For Ga (Cmce), we search for the strain along [010] under uniaxial stress that gives a volume per atom of 20.272 Å³ within 0.005 Å³. The runs use MACE-MPA-0 in MACE 0.3.16. Calculations are available only at 0, +0.8, +1.6 and +2.4 %.

Run one uses +1.6 % and gives 20.304 Å³.

Because stretching a crystal usually gives it more volume, a result that is too high points to +0.8 %. That setting gives 20.272 Å³. It matches the target of 20.272 Å³ within the tolerance. No further runs are needed.